We want to know the strain along [111] under uniaxial stress for which the minimum direct gap of Sr2ZrTiO6 (Fm-3m) comes to 2.358 eV within 0.007 eV. Calculations with PBEsol, carried out in SIESTA 5.4.2, will tell us. Only 0, +1, +2 and +3 % are available as settings for the runs, and any answer must be chosen from among them.

Our first run is at 0 %, and it comes out at 2.380 eV. Since the first run already sat at an end of the range and came out too high, the search can only move the other way. +2 % gives 2.306 eV. The linear estimate based on the last two runs is about +0.6 %. Since +1 % is the nearest setting we have, we run there and find 2.344 eV. No available setting meets the target of 2.358 eV. It lies between the results for the neighbouring settings 0 % and +1 %, yet both miss it by more than the tolerance allows. Of these, +1 % comes closest with 2.344 eV, while linear interpolation between them places the target at roughly +0.6 %.